### Screening crystals of two elements for a target density

Target: a density of 7.7 g/cm³, within 0.2 g/cm³. Candidates: 11 crystals of two elements. Method: PET-OMat-S in UPET, one candidate at a time.

The table lists the mean atomic mass of each candidate. These values are already known.

| candidate | mean atomic mass (u) |
|---|---|
| CrCo3 (R-3m) | 57.2 |
| Si3C (Pmn2_1) | 24.1 |
| Ti3Au (Pm-3n) | 85.1 |
| BeSe (zinc blende) | 44.0 |
| GaP (zinc blende) | 50.3 |
| CoNi6 (C2/m) | 58.7 |
| GeSn (P-6m2) | 95.7 |
| BAs (rock salt) | 42.9 |
| V2O5 (Pmm2) | 26.0 |
| MnCo (P4/mmm) | 56.9 |
| BSb (wurtzite) | 66.3 |

The choice follows a trend seen in earlier results for crystals of two elements. When the mean atomic mass is higher, the density is mostly higher too.

First candidate: Si3C. Result: 2.7 g/cm³. Below the target, so we move to a higher mean atomic mass. BSb has 66.3 u and gives 6.0 g/cm³. A straight line through the last two results points to a mean atomic mass of about 88.0 u. So Ti3Au, with 85.1 u, is next. This gives 8.5 g/cm³. No crystal was found. The mean atomic mass of the wanted crystal is expected to lie between 66.3 u and 85.1 u, given the results and the rule that guided the search. None of the remaining candidates falls there. The nearest value came from Ti3Au: 8.5 g/cm³. The search used three runs in total.